The task is to find the biaxial strain in the (001) plane at which Si11Sn (C222) has a volume per atom of 15.9 Å³. A deviation of 0.1 Å³ is allowed. Each run is a calculation with r2SCAN, done in VASP. Calculations are available only at -1.6, -0.8, 0, +0.8 and +1.6 %.

The first setting is 0 %. The value there is 16.3 Å³. We have a value that is too high. It is known that stretching a crystal usually gives it more volume. This points to -0.8 % as the next setting. That run gives 16.1 Å³. A straight line through the last two runs reaches the target at about -1.60 %. The nearest setting available is -1.6 %. It gives 15.9 Å³. This is within the tolerance, so the search ends.